**Screening crystals of space group R-3m for a target bulk modulus**

I want to find, among 11 crystals of space group R-3m, one with a bulk modulus of 90.0 GPa, within 6.0 GPa. I compute the candidates one after another with AM05 in SIESTA. Known values of the formation energy, from earlier calculations, for each candidate:

```
candidate  formation energy (eV/atom)
InCuO2                          −1.06
Cu3AgO2                         −0.26
ScAlN2                          −1.78
SrCaO2                          −2.94
MgSn2As2                        −0.24
SrLa                             0.11
Cd2NF                           −0.56
YAlN2                           −1.50
AlNi                            −0.42
MgSn2Bi2                        −0.01
Zr2BC                           −0.71
```

Guide for the search: among crystals of space group R-3m, earlier results show that a higher formation energy mostly comes with a lower bulk modulus.

1. For the first candidate, Cd2NF, the result is 97.2 GPa.
2. The last value is too high. I continue with AlNi, whose formation energy of −0.42 eV/atom is higher, and get 159.2 GPa.
3. With AlNi, the value moved away from the target. This shows that the formation energy is not the only thing that counts. I continue. Since the result exceeds the target, I choose SrLa, with a higher formation energy of 0.11 eV/atom. It yields 21.7 GPa.
4. Linear estimate from the last two results: the target at a formation energy near −0.15 eV/atom. The closest remaining candidate is MgSn2As2, with −0.24 eV/atom, and it yields 52.2 GPa.
5. With the result below the target, I go to a lower formation energy and calculate Cu3AgO2 (−0.26 eV/atom). It gives 93.1 GPa.

With this crystal the target is met, and I end the search after five runs.